For Al2O3 (R-3c), the biaxial strain in the (0001) plane is sought that gives a maximum zone-centre phonon frequency without LO shift of 925.1 cm⁻¹, with a tolerance of 1.0 cm⁻¹. All runs use rigid-ion Morse in LAMMPS 22 Jul 2025. The available settings are limited to -2.25, -1.5, -0.75 and 0 %, and each run uses one of these.

The first run is made at -0.75 % and gives 933.6 cm⁻¹.

The result lies above the target. A single run cannot indicate the direction of change, so a second is made at -1.5 %, returning 941.5 cm⁻¹.

A straight line through the last two runs reaches the target at about +0.06 %. The nearest available setting is 0 %, which gives 925.8 cm⁻¹.

That lies within the tolerance, and no further runs are needed.